This search runs through 13 crystals that contain barium one by one. It stops at a Debye temperature of 422 K, within 10 K. All calculations use PET-OMat-S+D3(BJ) in UPET. Each candidate has a volume per atom from earlier calculations. These are listed below.

```
candidate   structure  volume per atom (Å³)
BaSe3          P4/mbm                26.837
BaO         rock salt                21.598
BaCl2           P-62m                29.268
BaCa2AsP         P4mm                35.333
BaSe3            Cmcm                33.039
Ba6GeO8         Fm-3m                20.615
BaS         rock salt                32.599
BaHfFe2O6          R3                12.603
Ba3SrS6          Imm2                27.367
BaTe        rock salt                42.785
BaSbBr           Fdd2                38.153
BaSe        rock salt                36.077
BaNb2P2O11       R-3m                15.011
```

Earlier results cover crystals that contain barium. In these, the Debye temperature is mostly lower where the volume per atom is larger. The search uses this as a guide.

The opening candidate, BaO, yields 306 K.

That is too low. The next candidate has a smaller volume per atom: BaHfFe2O6, at 12.603 Å³. It gives 424 K.

This crystal meets the target of 422 K. The search stops.